**A wanted minimum direct gap among crystals of space group P3m1**

Goal: a minimum direct gap of 1.507 eV, with a tolerance of 0.040 eV. Candidates: 8 crystals of space group P3m1. Method: PBE+D3(BJ) in GPAW, one crystal per run. The crystal structures were relaxed beforehand with PBEsol.

Known in advance, the mean atomic mass of each candidate is listed below:

| candidate | mean atomic mass (u) |
|---|---|
| Mg2Zn3CdO6 | 37.8 |
| MgZnCd2O4 | 47.3 |
| ZnCd7Te8 | 117.1 |
| Zn2HgTe3 | 119.0 |
| ZnCd7S8 | 69.3 |
| Al4GaInP6 | 39.9 |
| Si4SnC5 | 29.1 |
| ZnCd7Se8 | 92.8 |

Earlier results for crystals of space group P3m1 show that a higher mean atomic mass mostly goes with a smaller minimum direct gap. This guides the choice.

First up: Si4SnC5. Result: 2.539 eV.

Too high. A crystal with a higher mean atomic mass comes next: ZnCd7S8, at 69.3 u. It gives 1.231 eV.

The last result is below the target, so the search moves to a lower mean atomic mass. Al4GaInP6, with 39.9 u, gives 1.522 eV.

Done in three runs: this crystal is the one that was looked for.